At which biaxial strain in the (001) plane does MgMn2O4 (Fddd) have a minimum direct gap of 0.406 eV, to within 0.030 eV? We address this with PBEsol calculations in VASP. Only the settings 0, +1.5, +3 and +4.5 % were available for the runs.

Run one is at +1.5 %, with a result of 0.817 eV. The target is lower than this. A second point at 0 % is taken to find the direction. It returns 0.952 eV. The last step went the wrong way. The next run is at +3 %, on the other side. It gives 0.638 eV. Fitting a straight line to the last two runs points to about +5.2 %. We take +4.5 % as the nearest option. The result is 0.426 eV. The result is within the tolerance. No further runs are needed.